Task: find which of 14 crystals of space group Cm that contain selenium has a longitudinal speed of sound of 2.05 km/s, within 0.04 km/s. Longitudinal speed of sound calculated one candidate at a time with PET-OMat-S in UPET. Mean nearest-neighbour distance for each candidate, from earlier calculations:

<table>
<tr><th>candidate</th><th>mean nearest-neighbour distance (Å)</th></tr>
<tr><td>Hg5SeS4</td><td>2.607</td></tr>
<tr><td>Ta3Te5Se</td><td>2.723</td></tr>
<tr><td>Sn2Pb3Se3S2</td><td>2.893</td></tr>
<tr><td>PtSn3Se7S</td><td>2.586</td></tr>
<tr><td>MnCdSe2</td><td>2.581</td></tr>
<tr><td>Ag4TeSe3S2</td><td>2.661</td></tr>
<tr><td>Al2GaCd3As3Se3</td><td>2.518</td></tr>
<tr><td>Bi2Sb2Te3Se3</td><td>2.942</td></tr>
<tr><td>Ge2PbTe2Se</td><td>2.775</td></tr>
<tr><td>NaGaHg2Se3S</td><td>2.492</td></tr>
<tr><td>Mg3Cd3Te5Se</td><td>2.768</td></tr>
<tr><td>ZnIn2SeS3</td><td>2.433</td></tr>
<tr><td>Sn4TeSe2S5</td><td>2.656</td></tr>
<tr><td>ZnCd2HgSe4</td><td>2.590</td></tr>
</table>

Earlier results for crystals of space group Cm that contain selenium show that a larger mean nearest-neighbour distance mostly goes with a lower longitudinal speed of sound. This guides the choice of candidates here. Ag4TeSe3S2 first. Result 3.39 km/s. Above target, so larger mean nearest-neighbour distance next: Sn2Pb3Se3S2, mean nearest-neighbour distance 2.893 Å, gives 2.89 km/s. Too high, so the search moves to a larger mean nearest-neighbour distance. Bi2Sb2Te3Se3, with 2.942 Å, gives 2.04 km/s. This crystal fits. No further candidates checked.